We searched for the biaxial strain in the (001) plane that brought the mean nearest-neighbour distance of HfTa5Si3C3 (Cm) to 2.2551 Å, to within 0.0008 Å, using PBEsol calculations in the unnamed code. Only a fixed set of settings was available for the simulations: -3, -2, -1 and 0 %.

A first calculation at 0 % yielded 2.2612 Å. The value so far was too high. Since stretching a crystal usually moves its atoms apart, the next run used -2 %, which gave 2.2493 Å.

A linear estimate from the last two runs put the target near -1.0 %, so the run was made at -1 %, the closest setting available. It gave 2.2552 Å. That was close enough to 2.2551 Å, and the search ended after three runs.

All of these runs are collected in the following table, in the order they were carried out.

| strain (%) | mean nearest-neighbour distance (Å) |
|---|---|
| 0 | 2.2612 |
| -2 | 2.2493 |
| -1 | 2.2552 |